We search for the pressure that brings the band gap of Ga4As3P (P3m1) to 0.82 eV. The tolerance is 0.02 eV. All runs use PBE in ABINIT 10.8.3. The settings available for runs are 0, 1.5, 3, 4.5 and 6 GPa, and no others.

First run: at 0 GPa, the value is 0.42 eV.

The first run at an extreme setting gave a value that was too low. This leaves settings on one side only. We therefore try 3 GPa. The result is 0.69 eV.

A linear estimate from the last two runs points to about 4.4 GPa. We run at 4.5 GPa, the closest setting available. The result is 0.76 eV.

By a linear estimate, the target lies at about 5.8 GPa. The next run is at 6 GPa, the nearest available setting. It yields 0.81 eV.

This is within the tolerance of the target, 0.82 eV. The search ends here, after four runs.